To identify the strain along [001] under uniaxial stress giving a transverse strain of 0.3 % (tolerance 0.1 %) for SrZrTiPbO6 (Pmm2), we performed PBE calculations in VASP at several settings. Runs are available at -3, -1.5, +1.5 and +3 % and at no other settings.

Starting at -3 %, we obtain 0.7 %. The current value is too high. As a crystal that is stretched in one direction usually shrinks across it, the appropriate next setting is +1.5 %, and this yields -0.3 %. A linear estimate based on the last two points places the target near -1.2 %. We therefore ran at -1.5 %, the closest setting available, and obtained 0.3 %. With the target of 0.3 % now matched within the tolerance, the search ends after three runs.